At which biaxial strain in the (11-20) plane does the strain normal to the plane of Ba2AuPtAs2 (P-6m2) come to -0.590 %, within 0.100 %? Calculations with PBE in the unnamed code answer this. Runs are available only at the following settings: -1.5, -0.75, +0.75 and +1.5 %.

Starting at -0.75 %, the calculation gives 0.562 %. Going to +1.5 % is the natural next step, because the value is too high and a crystal that is stretched in a plane usually gets thinner across it. The run at +1.5 % gives -1.193 %.

The last two runs, joined by a straight line, give an estimate of about +0.73 %. The next run therefore goes to +0.75 %, the nearest available setting, giving -0.587 %. The result lies within the tolerance, and the search is finished.